**Which of the crystals that contain silicon has the wanted effective electron mass**

The task is to find a crystal with an effective electron mass of 0.22 mₑ, within 0.03 mₑ, among 14 crystals that contain silicon. Calculations run one by one with PBEsol in SIESTA 5.4.2. Geometry relaxation was done separately, using PBE.

Known band gaps from earlier calculations, listed by candidate:

| candidate | structure | band gap (eV) |
|---|---|---|
| Ti3Pt3SiGe2 | P3m1 | 0.85 |
| ZrSi2O6 | C222 | 5.05 |
| Ti4NiPt3Si4 | P-43m | 0.85 |
| Mg4SiGe3N8 | P1 | 2.53 |
| Si13Ge | R3m | 0.46 |
| SiCO4 | C222_1 | 6.38 |
| SnSiO4 | P2 | 2.48 |
| SiGe4SnN8 | I-4 | 1.38 |
| ScGaSi2O7 | C2 | 3.89 |
| Mg2SiSnAs4 | C2 | 0.82 |
| Si3N4 | P6_3/m | 3.96 |
| Si7GeC8 | P3m1 | 1.84 |
| Si6SnC7 | R3m | 0.55 |
| Si2CN4 | Aea2 | 4.18 |

Guide for this search: among crystals that contain silicon, those with a larger band gap mostly have a larger effective electron mass. This comes from earlier results.

First: ScGaSi2O7. Result: 0.60 mₑ.

That is too high. Next comes a crystal with a smaller band gap: Si7GeC8, at 1.84 eV. It gives 0.35 mₑ.

Drawing a straight line through the last two results gives a band gap of about 0.77 eV. Mg2SiSnAs4, at 0.82 eV, is the nearest candidate left. Its result is 0.08 mₑ.

Linear estimate from the last two results: band gap of about 1.35 eV. Nearest remaining candidate: SiGe4SnN8, 1.38 eV. Result: 0.20 mₑ.

This is the crystal the search was for. The search ends.